Chlorine-doped crystals screened for a given change in volume per atom

Among 13 chlorine-doped crystals, one with a change in volume per atom of 2.02 %, within 0.20 %, was sought. Each candidate was calculated in turn with r2SCAN+rVV10 in the unnamed plane-wave code. Each candidate's distance to the site's neighbours, known from previous calculations, is shown in the table below.

```
candidate    crystal structure                      defect  mean distance to neighbours (Å)
LuScAl2O6                P-3m1  Cl-doped, cell of 30 atoms                           2.1837
Cu2SiS3                 Cmc2_1  Cl-doped, cell of 36 atoms                           2.5511
CaF2                  fluorite  Cl-doped, cell of 48 atoms                           2.5913
WMo3Te5S3                   Cm  Cl-doped, cell of 24 atoms                           2.4975
HfCu2Se3                  C2/m  Cl-doped, cell of 24 atoms                           2.8540
Sn2SeS                  Pmn2_1  Cl-doped, cell of 32 atoms                           2.9084
InAs               zinc blende  Cl-doped, cell of 32 atoms                           2.8350
ZnHgS2                    P3m1  Cl-doped, cell of 36 atoms                           2.7739
WMoSe4                   P-6m2  Cl-doped, cell of 24 atoms                           2.5083
GeNi2O4                 spinel  Cl-doped, cell of 56 atoms                           2.2777
GeSb2Te2Se2                R3m  Cl-doped, cell of 28 atoms                           3.0660
MgBi2O6               P4_2/mnm  Cl-doped, cell of 36 atoms                           2.4739
Ge4Sb2Te7                 R-3m  Cl-doped, cell of 52 atoms                           3.0499
```

For chlorine-doped crystals, a larger distance to the site's neighbours had mostly gone with a smaller change in volume per atom in earlier results, and this was used to decide which candidate to try.

First, Cl-doped Ge4Sb2Te7 was calculated: -0.13 %.

This was too low, so a crystal with a smaller distance to the site's neighbours came next: Cl-doped ZnHgS2, whose distance to the site's neighbours was 2.7739 Å. It gave 1.08 %.

Drawing a straight line through the last two results gave a distance to the site's neighbours of about 2.5595 Å. Cl-doped Cu2SiS3, at 2.5511 Å, was closest among those left and gave 1.49 %.

A straight line through the last two results put the target at a distance to the site's neighbours of about 2.2631 Å. Of the candidates left, Cl-doped GeNi2O4 came nearest, at 2.2777 Å, and gave 2.09 %.

This was the crystal that was sought, and the search stopped after four runs.